Worked exercise: setting the mean nearest-neighbour distance of Sr2NbAlO6 (P4/mmm) through the share of Sr replaced by Ba

We wanted to find the share of Sr replaced by Ba at which the mean nearest-neighbour distance of Sr2NbAlO6 (P4/mmm) came to 2.1120 Å, within 0.0030 Å, and answered this with r2SCAN calculations in the unnamed plane-wave code. The available settings were 0, 25, 50, 75 and 100 %, and no calculations were made between or beyond them.

The search started with a run at 0 %, which gave 2.0828 Å.

With the first run at the end of the available range and its result too low, every remaining candidate lay on one side. We took 50 % next and obtained 2.1115 Å.

This was within the tolerance of the target, and the search ended after two runs.